**Reaching a set lattice parameter c in HfSe3 (P2_1/m) by varying the share of Hf replaced by Zr**

Goal: find the share of Hf replaced by Zr at which HfSe3 (P2_1/m) has a lattice parameter c of 9.554 Å (±0.001 Å). All runs used rVV10 in the unnamed plane-wave code. Runs are only available at 0, 25, 50, 75 and 100 %.

Starting at 75 %: 9.548 Å. That falls short, and the direction isn't clear from one run. At 100 % I get 9.554 Å. Close enough to 9.554 Å, so that ends the search after two runs.